# Finding the thickness of a film with (110) faces that gives AlP (zinc blende) a chosen electron affinity

For AlP (zinc blende), the electron affinity should reach 4.441 eV, give or take 0.030 eV. The setting varied is the thickness of a film with (110) faces, and each run uses HSE06@PBE in GPAW 26.7.0. All calculations start from structures that had already been relaxed with PBE. Runs are available only at the following settings: 5.8, 9.7, 13.6 and 17.5 Å.

The first calculation is done at 17.5 Å and comes out at 4.288 eV.

A first run at the edge of the range gave too low a value. There is nothing further out to try, so the search moves inward to 9.7 Å, which yields 4.451 eV. That is within the tolerance of the target, so the search ends after two runs in total.